What share of In replaced by Ga puts the band gap of InN (zinc blende) at 1.51 eV? Within 0.20 eV is good enough. We try settings one by one with PBE in GPAW. Before these runs, the structures had already been relaxed, using PBEsol. The choices are 0, 50, 75 and 100 %. Those are the only settings we can run.

The first run is at 100 %, and it gives 1.89 eV. Too high at the extreme setting. So we can drop that end and look only the other way. 50 % is next. The result is 0.37 eV. So the target lies between the results at 50 % and 100 %. We pick 75 %, which sits between them. It gives 1.10 eV. 75 % and 100 % are neighbours. The target of 1.51 eV lies between their results. Neither result is within the tolerance, though. The closest is 100 %, with 1.89 eV. A straight line between the two reaches 1.51 eV at about 88 %.